Exercise: at which share of Se replaced by S does the entropy at 298 K of CdSe (wurtzite) reach 41.7 J/(K·mol of atoms), within 0.3 J/(K·mol of atoms)? We answer this with calculations using PBEsol in VASP. The allowed settings are 0, 25, 50, 75 and 100 %. We cannot run a calculation at any other setting.

First, a run at 50 %. This gives 40.0 J/(K·mol of atoms). Too low. With one point we cannot tell which way to move. So we try 100 %. The result is 36.5 J/(K·mol of atoms).

A straight line through the last two runs reaches the target at about 26 %. The nearest setting available is 25 %. It gives 41.7 J/(K·mol of atoms). That is within the tolerance, and no further run is needed.